# Matching a wanted electron affinity within films with (100) faces that contain oxygen

The task is to find which of 12 films with (100) faces that contain oxygen reaches an electron affinity of 6.08 eV ±0.20 eV. Candidates are run one by one with PW91 in SIESTA. Geometries come from an earlier relaxation with PBEsol. Previous calculations provide the band gap for each candidate, listed below.

```
candidate,crystal structure,film,band gap (eV)
VSnO4(100),Cmmm,13.0 Å,0.350
K4IrO4(100),I4/m,15.6 Å,0.222
In2O3(100),C2/m,17.4 Å,0.779
HfSnO4(100),Cmmm,10.2 Å,1.097
MgZnO2(100),Pmn2_1,4.9 Å,2.421
ZrO2(100),Pca2_1,10.5 Å,3.514
SrZrO3(100),Pnma,11.6 Å,3.583
Ga2O3(100),C2/m,17.9 Å,2.182
HfO2(100),–,"7 Å, O at the surface",3.734
LaTaSi2O8(100),I-4m2,10.3 Å,2.988
Sr2ZrHfO6(100),I4/m,8.6 Å,3.837
YAlO3(100),Pnma,10.7 Å,3.630
```

The choice uses a trend from earlier results for films with (100) faces that contain oxygen: where the band gap is larger, the electron affinity is mostly smaller.

1. Starting with ZrO2(100): 3.69 eV.
2. Fell short. Next, HfSnO4(100), whose band gap is smaller at 1.097 eV, gives 6.18 eV.

That is the one, so no further candidates need to be checked.